The pressure is sought at which BAs (zinc blende) has an entropy at 298 K of 15.8 J/(K·mol of atoms) (tolerance 0.1 J/(K·mol of atoms)). Runs are done with PBEsol in VASP 6.6.1. Runs can only be made at the following settings: 0, 3, 6, 9 and 12 GPa.

A first run at 12 GPa gives a value of 14.9 J/(K·mol of atoms). With 6 GPa, the next run gives 15.3 J/(K·mol of atoms). This follows from the first run, which used the outermost setting and returned a value that was too low, so only one side of the range was left to search. The last two runs, joined by a straight line, point to roughly -1.5 GPa. Run at 0 GPa: 15.8 J/(K·mol of atoms). This agrees with the target within tolerance, which ends the search.